Screening crystals of two elements for a target minimum direct gap

One candidate at a time, AM05 runs in Elk look for a crystal among 12 crystals of two elements with a minimum direct gap of 0.9 eV, within 0.1 eV. The structures were relaxed beforehand with PBEsol, a different method.

The mean atomic mass of each candidate is already known:

| candidate | mean atomic mass (u) |
|---|---|
| ZnS (wurtzite) | 48.72 |
| AlAs (zinc blende) | 50.95 |
| AlP (wurtzite) | 28.98 |
| SiGe (Pmma) | 50.36 |
| ZrO2 (fluorite) | 41.07 |
| Si3Ge (P3m1) | 39.22 |
| GeTe (rock salt) | 100.11 |
| SrF2 (fluorite) | 41.87 |
| SnC (zinc blende) | 65.36 |
| TiO2 (fluorite) | 26.62 |
| Cu2O (Pn-3m) | 47.70 |
| KH (rock salt) | 20.05 |

Among crystals of two elements, those whose mean atomic mass is higher have mostly shown a smaller minimum direct gap in earlier results. The search uses this as a guide.

1. Starting with ZrO2, the calculated minimum direct gap is 3.8 eV.
2. This is too high. The next candidate should have a higher mean atomic mass. SnC, at 65.36 u, gives 0.9 eV.

This is the crystal that was wanted, and the search ends.